I wanted to find the thickness of a film with (10-10) faces at which LiBr (wurtzite) has a minimum direct gap of 5.038 eV (tolerance 0.020 eV), so I ran GPAW 26.7.0 with PBEsol+D3 at several settings. The settings available to me are 3.6, 7.2, 10.7 and 14.3 Å, and nothing in between.

The first calculation was at 14.3 Å. It came out at 4.899 eV.
The value from my first run was too low, and that run had used the last setting available in that direction. That left one side only, so I tried 10.7 Å and got 4.928 eV.
I was heading the right way but hadn't reached the target, so I tried 3.6 Å next. The result was 5.305 eV.
The target lies between the results at 3.6 Å and 10.7 Å, so I tried 7.2 Å, which is between them. It gave 5.027 eV.
Close enough to the target, so I stopped here.